Which of 11 crystals that contain sulfur has an effective electron mass of 0.51 mₑ, within 0.02 mₑ? Candidates were calculated one at a time with PBEsol+D3(BJ) in SIESTA.

Values of the band gap from earlier calculations are given below for all candidates.

| candidate | band gap (eV) |
|---|---|
| Mg2Hg2Se3S (Fmm2) | 0.909 |
| In2SeS (P-3m1) | 0.580 |
| Zn3TeS2 (P3m1) | 0.369 |
| Li8S3O (Pm-3m) | 2.996 |
| Mg2Hg2SeS3 (Fmm2) | 1.165 |
| Cu2S (Pn-3m) | 1.336 |
| SnS2 (Fd-3m) | 0.850 |
| Al2SeS (Cm) | 1.030 |
| CaSO4 (F-43m) | 5.492 |
| CaMgS2 (P4/mmm) | 2.159 |
| Mg5SeS4 (I-4m2) | 3.014 |

The candidates were ordered using earlier results for crystals that contain sulfur: in those, a larger band gap mostly meant a larger effective electron mass.

The first candidate was Mg2Hg2SeS3, with an effective electron mass of 0.14 mₑ. The value was below the target. A larger band gap was needed, and CaSO4, at 5.492 eV, gave 0.52 mₑ. The crystal sought had been found, after two runs.